# Search over biaxial strain in the (001) plane for a target mean nearest-neighbour distance in SnPb2SeS2 (Imm2)

Goal: find the biaxial strain in the (001) plane at which the mean nearest-neighbour distance of SnPb2SeS2 (Imm2) reaches 2.8892 Å, within 0.0020 Å. We run LDA calculations in CP2K 2026.2. The only settings we can calculate are -3, -1.5, 0, +1.5 and +3 %.

Starting point 0 %. Result: 2.8842 Å. We know that stretching a crystal usually moves its atoms apart. With the value too low, the next setting is +3 %, and it returns 2.9010 Å. From the last two runs a straight line gives roughly +0.9 %. We take +1.5 % as the nearest setting. Result: 2.8923 Å. Neither 0 % nor +1.5 % gives a result within the tolerance of the target value, although 2.8892 Å lies between them and the two settings are neighbours. +1.5 % is closer, at 2.8923 Å. Drawing a straight line between the two results, the target falls at about +0.9 %.